This search looks for the strain along [100] under uniaxial stress that gives Mg2Zn2Si4P3N5 (P1) a minimum direct gap of 1.98 eV, within 0.01 eV. Each run is a calculation with PBE in the unnamed code. Runs were possible at a fixed set of values, namely -2, -1, 0, +1 and +2 %.

At −2 %, the first calculation yields 1.85 eV. The first result, from an end of the range, was too low. All remaining settings lie on one side of it. The next choice is 0 %. That run returns 1.92 eV. By a linear estimate, the target lies near +1.7 %. The next run uses the closest setting, +2 %. It returns 1.98 eV. It lies within the tolerance of the target. No further run is needed.